# BN (wurtzite): setting the maximum zone-centre phonon frequency without LO shift by biaxial strain in the (0001) plane

The task: find the biaxial strain in the (0001) plane at which the maximum zone-centre phonon frequency without LO shift of BN (wurtzite) comes to 1127.8 cm⁻¹, within 3.0 cm⁻¹. The runs use PBE in Quantum ESPRESSO. For this search, the available settings are -2.4, -1.2, 0, +1.2 and +2.4 %. Values in between cannot be calculated.

The search begins at 0 %, with a result of 1110.8 cm⁻¹. This falls short of the target. A single point cannot show the way. At +1.2 %, the second run gives 1096.1 cm⁻¹.

By a straight line through the last two points, the target lies at about −1.4 %. The run at −1.2 %, the nearest setting, gives 1126.3 cm⁻¹. It meets the tolerance. In total the search took three runs.

The table below lists every run described above, in the order in which it was made.

| strain (%) | max. phonon at Γ, no LO shift (cm⁻¹) |
|---|---|
| 0 | 1110.8 |
| 1.2 | 1096.1 |
| −1.2 | 1126.3 |